# Finding the biaxial strain in the (100) plane at which AlAg (C2/m) reaches a given volume per atom

Aim: find the biaxial strain in the (100) plane at which AlAg (C2/m) has a volume per atom of 16.89 Å³ (tolerance 0.02 Å³). Method: EAM, run in LAMMPS 22 Jul 2025. Calculations are limited to the settings -1, -0.5, 0, +0.5 and +1 %.

Run 1, at 0 %, gives 16.70 Å³. As the value is too low and stretching a crystal usually gives it more volume, the search moves to +0.5 %. This gives 16.79 Å³. Drawing a straight line through the last two points puts the target near +1.06 %. The closest setting on offer is +1 %. Result: 16.89 Å³. Inside the tolerance, so search finished. Total: three runs.